Matching a wanted change in volume per atom within palladium-doped crystals

The question here is which of 13 palladium-doped crystals has a change in volume per atom of 0.9 %, within 0.1 %. We calculate the change in volume per atom for one candidate at a time, using SevenNet-l3i5 in SevenNet. For each candidate, the distance to the site's neighbours from earlier calculations is listed here.

| candidate | crystal structure | defect | mean distance to neighbours (Å) |
|---|---|---|---|
| LaAlO3 | R-3c | Pd-doped, cell of 40 atoms | 2.065 |
| NiCu | P4/mmm | Pd-doped, cell of 32 atoms | 2.592 |
| Nb3Pt | Pm-3n | Pd-doped, cell of 32 atoms | 2.922 |
| Co3RuSi3Ge | R3 | Pd-doped, cell of 32 atoms | 2.650 |
| HfNi2 | cubic Laves | Pd-doped, cell of 24 atoms | 2.528 |
| IrSb3 | Im-3 | Pd-doped, cell of 32 atoms | 2.704 |
| PtIr7 | Cmmm | Pd-doped, cell of 32 atoms | 2.751 |
| Li2AgSn | F-43m | Pd-doped, cell of 32 atoms | 2.776 |
| Ba6Ni5O15 | R32 | Pd-doped, cell of 26 atoms | 2.029 |
| TiCo2 | cubic Laves | Pd-doped, cell of 24 atoms | 2.431 |
| AlNi | R-3m | Pd-doped, +1.6% biaxial strain in the (0001) plane, cell of 32 atoms | 2.686 |
| ZrTiO4 | I-4m2 | Pd-doped, cell of 30 atoms | 2.047 |
| Pt2Rh | CdI2 type | Pd-doped, +1.5% biaxial strain in the (0001) plane, cell of 27 atoms | 2.797 |

In palladium-doped crystals, as earlier results show, the change in volume per atom mostly decreases as the distance to the site's neighbours becomes larger. This served as our guide in the search.

The search begins with Pd-doped Pt2Rh. Its change in volume per atom is 0.0 %.

Too low, so we move to a smaller distance to the site's neighbours. The candidate Pd-doped NiCu has 2.592 Å and gives 1.5 %.

The next candidate is chosen with a straight line through the last two results, which meets the target at a distance to the site's neighbours of about 2.674 Å. This is closest to Pd-doped AlNi (2.686 Å), which gives 0.9 %.

The search stops at Pd-doped AlNi, whose result of 0.9 % meets the target. It took three runs in all.